Finding the number of layers that gives GeSe (Pnma) a chosen electron affinity

vdW-DF-cx calculations in VASP are used to find the number of layers at which the electron affinity of GeSe (Pnma) equals 3.660 eV to within 0.020 eV. The structures were not relaxed with the method used for these calculations. They come from an earlier relaxation with rev-vdW-DF2. Runs are available at 1, 2, 3 and 4 layers and at no other settings.

Starting at 1 layer, we get a result of 3.472 eV. With the starting setting at the edge of what is available and its result below the target, the search can only proceed in one direction. It moves to 3 layers, where the calculation returns 3.734 eV. With the target between the values at 1 layer and 3 layers, the next setting is 2 layers, inside that range, and it yields 3.652 eV. With this result inside the tolerance, we stop after three runs.

All runs discussed so far are collected in the following table, in the order they were carried out.

```
layers  electron affinity (eV)
1                        3.472
3                        3.734
2                        3.652
```